The question for W2SeS3 (single layer) is at which biaxial strain in its plane its film height reaches 3.239 Å, within 0.004 Å. We answer it with PET-OMAD-S calculations in UPET. The settings available for runs are 0, +1, +2 and +4 %, and only those.

We start at 0 % and get 3.282 Å.

Run one was already at the end of the range, and the value was too high. That leaves one direction to go, so the next run used +2 %. Result: 3.240 Å. Good enough: it is inside the tolerance band around 3.239 Å, so no further runs are needed.